The question was which of 11 crystals of three elements has a minimum direct gap of 3.86 eV, within 0.10 eV. The minimum direct gap had to be calculated with LDA+U in SIESTA 5.4.2 for one candidate at a time. The calculations used crystal structures that had previously been relaxed with PBE.

The mean atomic mass is already known for every candidate and is listed below:

| candidate | structure | mean atomic mass (u) |
|---|---|---|
| HfTiO4 | P2_1/m | 48.4 |
| BiAsO4 | Cmcm | 58.0 |
| Si2CO6 | C2 | 18.2 |
| ZrTi3O8 | P1 | 30.2 |
| TiZnO3 | Pna2_1 | 32.2 |
| Ge2N2O | Cmc2_1 | 37.9 |
| InCuO2 | R-3m | 52.6 |
| SiGeO4 | F-43m | 27.5 |
| HfSiO4 | F-43m | 45.1 |
| TiSiO4 | F-43m | 23.3 |
| ZrSn3O8 | P2 | 47.9 |

Among crystals of three elements, a higher mean atomic mass has mostly gone together with a smaller minimum direct gap in earlier results, and this guided the search.

1. The search began with ZrTi3O8, which gave 2.93 eV.
2. As the value was too low, I moved to TiSiO4, whose mean atomic mass of 23.3 u is lower. It gave 4.41 eV.
3. Joining the last two results by a straight line suggests a mean atomic mass of about 25.9 u. I took SiGeO4 (27.5 u), the nearest of those left, and obtained 3.86 eV.

This is the crystal I was looking for, so the search ends here.